# Selecting from crystals of three elements by Debye temperature

The aim is to find which of 12 crystals of three elements has a Debye temperature of 127.56 K, within 20.00 K. The Debye temperature is calculated for one candidate at a time with PBEsol in VASP.

The following values of the volume per atom come from earlier calculations on the candidates.

| candidate | structure | volume per atom (Å³) |
|---|---|---|
| Cs5Sr2Sb3 | I4/mmm | 46.76 |
| Cs2SnCl6 | Fm-3m | 30.82 |
| YAgS2 | P3m1 | 22.28 |
| BaSnO3 | R-3 | 16.19 |
| TaCu3Te4 | P-43m | 25.23 |
| La4TeS3 | Pm-3m | 26.74 |
| YPtP | half-Heusler | 20.10 |
| Al4P3N | Amm2 | 17.51 |
| ZrTi2N | Cmmm | 14.73 |
| NbAl2Ru3 | P-3m1 | 13.97 |
| Ni3IrSi8 | Pm-3m | 13.54 |
| ScTi3Ru4 | Im-3m | 14.51 |

The candidates are crystals of three elements. For such crystals of three elements, earlier results link a larger volume per atom with a lower Debye temperature in most cases. The choice relies on this link. For the first candidate, BaSnO3, the Debye temperature comes out as 322.60 K. To bring the value down, TaCu3Te4 is calculated next, with a larger volume per atom of 25.23 Å³. It yields 203.55 K. On a linear estimate, the target corresponds to a volume per atom of about 31.00 Å³. Among the candidates not yet tried, Cs2SnCl6 is closest with 30.82 Å³. Its result is 138.49 K. This is within the tolerance. The search ends after three runs with this crystal.